To find an estimated Vickers hardness of 4.31 GPa, within 0.10 GPa, among 10 crystals of space group Pm that contain phosphorus, I ran PET-MAD-S 1.6 calculations in UPET for one candidate after another. The volume per atom of each candidate is known from earlier calculations and is listed below.

| candidate | volume per atom (Å³) |
|---|---|
| Al2In8SbAs3P6 | 26.2 |
| Ga3In3Sb5P | 30.3 |
| AlIn5As4P2 | 26.5 |
| In2AsP | 27.0 |
| Al2Ga3In2BP8 | 20.4 |
| Ga8Sb2As3P3 | 23.2 |
| AlGaIn2P4 | 22.9 |
| Al7GaP8 | 20.6 |
| Al2GaIn2B3P8 | 18.0 |
| AlGa5As3P2N | 19.8 |

Earlier results for crystals of space group Pm that contain phosphorus show that those with a larger volume per atom mostly have a lower estimated Vickers hardness, and this is used to guide the choice of candidates. The first candidate is AlGa5As3P2N, with a calculated estimated Vickers hardness of 6.96 GPa. That is too high, so the next candidate should have a larger volume per atom: AlIn5As4P2, at 26.5 Å³. It gave 4.33 GPa. This crystal is accordingly the one that was being looked for, and no further candidates need to be examined.